## Picking a crystal by its density of states near the Fermi level from among crystals that contain ruthenium

Which of 10 crystals that contain ruthenium has a density of states near the Fermi level of 0.586 states/eV per atom, within 0.020 states/eV per atom? I calculated the density of states near the Fermi level with SCAN in VASP, one candidate at a time. Before these calculations, I had relaxed the crystal structures with PBEsol.

Here is the mean atomic mass of each candidate, known in advance:

| candidate | mean atomic mass (u) |
|---|---|
| TaAlNiRu (P4mm) | 91.9 |
| Nb2RuWC4 (Pmm2) | 64.8 |
| NbRu (Cmmm) | 97.0 |
| CoRu3Si2Ge2 (Pm) | 70.4 |
| Fe2CoRu (P4/mmm) | 67.9 |
| IrRuGe (P6_3/mmc) | 122.0 |
| ZrRuPb2O6 (Fm-3m) | 70.3 |
| CoCuRu (P3m1) | 74.5 |
| SrCaRu2O6 (I-42m) | 42.6 |
| Fe2RuBiO6 (R3) | 51.8 |

Among crystals that contain ruthenium, earlier results suggest that a higher mean atomic mass mostly goes with a higher density of states near the Fermi level. That gave me a way to choose.

The search opens with SrCaRu2O6, whose density of states near the Fermi level turns out to be 0.261 states/eV per atom.

The value is too low, so the next candidate has a higher mean atomic mass: CoCuRu, at 74.5 u, giving 0.786 states/eV per atom.

Fitting a straight line to the last two results suggests a mean atomic mass of about 62.3 u. The nearest remaining candidate, Nb2RuWC4 with 64.8 u, gives 0.369 states/eV per atom.

A linear estimate points to a mean atomic mass of roughly 69.8 u. Among the remaining crystals, ZrRuPb2O6 is closest at 70.3 u, and its result is 0.597 states/eV per atom.

The result for ZrRuPb2O6 is 0.597 states/eV per atom, close enough to 0.586 states/eV per atom, after four runs in total.